# The surface energy of films that contain indium and the selection of a candidate

The search covered 9 films that contain indium, and the aim was a surface energy of 0.523 J/m², within 0.020 J/m². The surface energy was obtained for each candidate in turn with PBE in VASP 6.6.1. Earlier calculations had already given the mean nearest-neighbour distance for every candidate. These values are collected below.

```
candidate        crystal structure    film  mean nearest-neighbour distance (Å)
LuInO3(100)                   C2/m  17.5 Å                                 2.15
InCuAu(001)                   Cmcm   4.5 Å                                 2.73
In2AsP(11-20)                 P3m1   8.6 Å                                 2.58
NaIn2(10-11)                P6/mmm  13.8 Å                                 3.12
AlGaIn2As4(010)                 Cm  10.5 Å                                 2.53
GaIn2AsP2(010)                Imm2   6.2 Å                                 2.52
Al2InSb3(010)                 Imm2  13.5 Å                                 2.72
In5AsP4(11-20)                 R3m   4.2 Å                                 2.53
ZrInCN(110)                 P4/mmm   7.0 Å                                 2.25
```

Previous results had indicated that, among films that contain indium, a larger mean nearest-neighbour distance usually meant a lower surface energy, and candidates were chosen with this in view.

A first calculation, for In2AsP(11-20), gave a surface energy of 0.424 J/m².

This was too low, so a crystal with a smaller mean nearest-neighbour distance was taken next: GaIn2AsP2(010), whose mean nearest-neighbour distance was 2.52 Å. It gave 0.611 J/m².

Since the result was too high, the search moved to AlGaIn2As4(010), a crystal with a larger mean nearest-neighbour distance of 2.53 Å. Its value was 0.515 J/m².

It was thus the crystal that had been looked for, with a result matching the target of 0.523 J/m².